## Finding a crystal among crystals of space group P-4m2 that has the wanted c-axis lattice thermal conductivity at 300 K

The aim is to find, among 14 crystals of space group P-4m2, one with a c-axis lattice thermal conductivity at 300 K of 11.2 W/(m K), within 1.0 W/(m K). We calculate the c-axis lattice thermal conductivity at 300 K for one candidate at a time with PBEsol in VASP. From earlier calculations, the candidates have the following values of transverse speed of sound:

| candidate | transverse speed of sound (km/s) |
|---|---|
| ScAl2Ga3N6 | 4.079 |
| Ga4AsP3 | 3.359 |
| Al4AsP3 | 4.032 |
| Cd2SeS | 1.764 |
| YInN2 | 2.403 |
| B2PN | 8.176 |
| In2AsP | 2.331 |
| Al3InSb2As2 | 2.603 |
| Al2SbP | 3.196 |
| Si7Ge | 4.699 |
| ZnSnAs2 | 2.381 |
| MgZnSe2 | 2.155 |
| CdHgS2 | 1.633 |
| MgCdTe2 | 1.615 |

For crystals of space group P-4m2, earlier results point to a rule: a higher transverse speed of sound usually means a higher c-axis lattice thermal conductivity at 300 K. That guides the choice of candidates.

Starting with Ga4AsP3, we get 34.2 W/(m K). Since that is too high, we pick MgZnSe2, whose transverse speed of sound is lower at 2.155 km/s. Its result is 11.1 W/(m K). This is the crystal the search was after, found after two runs.